**Target volume per atom for AlIn7N8 (Pm): search over biaxial strain in the (001) plane**

The aim is to find the biaxial strain in the (001) plane at which the volume per atom of AlIn7N8 (Pm) reaches 15.005 Å³, within 0.020 Å³. This is determined by calculations with PET-OMAD-S in UPET. Calculations are available only at the following settings: -1, -0.5, 0, +0.5 and +1 %.

Starting at 0 %, the calculation returns 14.829 Å³. It is known that stretching a crystal usually gives it more volume. As the value was too low, the search moved to +0.5 %, and the result was 14.920 Å³.

The linear estimate from the last two runs is about +0.97 %. The run is made at +1 %, the nearest available setting, and gives 15.012 Å³. The result agrees with the target of 15.005 Å³ within the tolerance, so no further runs were made.